### InGaZnO4 (R3m): setting the phonon-limited electron mobility at 300 K in the strained plane by biaxial strain in the (10-10) plane

The question is which biaxial strain in the (10-10) plane brings the phonon-limited electron mobility at 300 K in the strained plane of InGaZnO4 (R3m) to 324.0 cm²/(V s), within 0.6 cm²/(V s). Calculations with r2SCAN in VASP answer it. Mobilities combine HSE06 bands (VASP) with GGA electron–phonon couplings (Quantum ESPRESSO). The available settings are -1, -0.5, 0, +0.5 and +1 %. No others can be run.

Starting at 0 % yields 319.6 cm²/(V s). The value is too low, and one run gives no direction. So the next run is at +0.5 %. It gives 322.0 cm²/(V s).

A straight line through the last two runs reaches the target near +0.92 %. The nearest available setting is +1 %. It gives 323.6 cm²/(V s). The result lies within the tolerance. No further runs are needed.